Which of 10 crystals of space group Cmmm has a density of 7.41 g/cm³, within 0.08 g/cm³? The density is calculated with r2SCAN in the unnamed plane-wave code, one candidate at a time.

Known mean atomic masses of the candidates:

```json
[
  {"candidate": "ScWO4", "mean atomic mass (u)": 48.8},
  {"candidate": "Zr3MoN4", "mean atomic mass (u)": 53.2},
  {"candidate": "Si3GeO8", "mean atomic mass (u)": 23.7},
  {"candidate": "Nb2CuRu", "mean atomic mass (u)": 87.6},
  {"candidate": "SrCd2O3", "mean atomic mass (u)": 60.1},
  {"candidate": "VIrO4", "mean atomic mass (u)": 51.2},
  {"candidate": "YWO4", "mean atomic mass (u)": 56.1},
  {"candidate": "Hg2SnPbS4", "mean atomic mass (u)": 106.9},
  {"candidate": "Al3NiRu2", "mean atomic mass (u)": 57.0},
  {"candidate": "LaWO4", "mean atomic mass (u)": 64.5}
]
```

Earlier results for crystals of space group Cmmm show that those with a higher mean atomic mass mostly have a higher density. This guides the choice of candidates.

First, Si3GeO8 is calculated, with a density of 4.83 g/cm³. A candidate with a higher mean atomic mass should bring the value up. The next one is LaWO4, whose mean atomic mass is 64.5 u, and it gives 7.41 g/cm³. Its result lies within the tolerance, so this is the crystal that was looked for.